Setting share of Nb replaced by Ta for a target mean nearest-neighbour distance in Nb4As3P (C2)

This entry seeks the share of Nb replaced by Ta at which Nb4As3P (C2) has a mean nearest-neighbour distance of 2.5730 Å. A deviation of 0.0007 Å is accepted. The runs use PET-MAD-S 1.6 in UPET. Only the settings 0, 25, 50, 75 and 100 % are available for runs.

The search starts at 25 %. The value there is 2.5778 Å. The target is lower. With one run only, the way to go is unclear. The next run is at 50 %. It gives 2.5755 Å. The last two runs define a straight line. It meets the target at about 77 %. At 75 %, the nearest setting, the value is 2.5725 Å. This value counts as a match for the target of 2.5730 Å. The search ends here.